HfTaNb2N4 (P2/m): adjusting pressure to reach a set mean nearest-neighbour distance

We looked for the pressure at which HfTaNb2N4 (P2/m) has a mean nearest-neighbour distance of 2.181 Å, to within 0.001 Å, using SCAN in VASP. Only the settings 0, 2.5, 5 and 10 GPa were available for the runs.

Starting at 0 GPa, we obtained 2.192 Å. Because pressure usually brings the atoms closer together and the last result was too high, the next setting followed directly: 2.5 GPa. Its run gave 2.187 Å.

Following a straight line through the last two points, the target should be reached near 5.5 GPa. We used 5 GPa, the nearest available setting, and obtained 2.182 Å. That result met the target of 2.181 Å, and no further runs were made.